Strain along [010] under uniaxial stress and the uniaxial stress of YSc2N3 (C2/m)

Calculations with PET-OMat-S in UPET 0.3.1 are used to determine the strain along [010] under uniaxial stress at which YSc2N3 (C2/m) has a uniaxial stress of 1.98 GPa, within 0.50 GPa. Runs can be carried out at -1.5, -0.75, +0.75 and +1.5 %, and at no other settings.

Starting at −0.75 %, the calculation returns −2.47 GPa. As the result is too low and more stretching needs more tensile stress, the search moves to +0.75 %. That run gives 2.31 GPa. With this value inside the tolerance, no further runs are needed.